Using MACE-MPA-0 in MACE, we search for the pressure that gives AlNi2Cu4Pt (R-3m) a lattice parameter c of 20.06 Å, within a tolerance of 0.02 Å. In this set of calculations, runs are possible at 0, 3, 6 and 12 GPa and nowhere in between.

A first run at 12 GPa comes out at 19.86 Å. We are too low at the moment. Recall that pressure usually shortens the lattice parameters. Following that, we try 6 GPa next, which gives 20.05 Å. This is within the tolerance, and no further runs are needed.